We sought the thickness of a film with (10-10) faces at which the electron affinity of CuI (wurtzite) reaches 3.354 eV within 0.020 eV, using PBE calculations in VASP 6.6.1. Calculations are available only at the following settings: 3.7, 7.4, 11.1 and 14.9 Å.

We began at 11.1 Å, which yields 3.264 eV.
As the result lies below the target and a single run does not indicate which way to proceed, we tried 7.4 Å, which gives 3.167 eV.
The previous change moved the value away from the target. A run on the opposite side, at 14.9 Å, yields 3.341 eV.
This lies within the tolerance of the target value, and the search therefore stops here.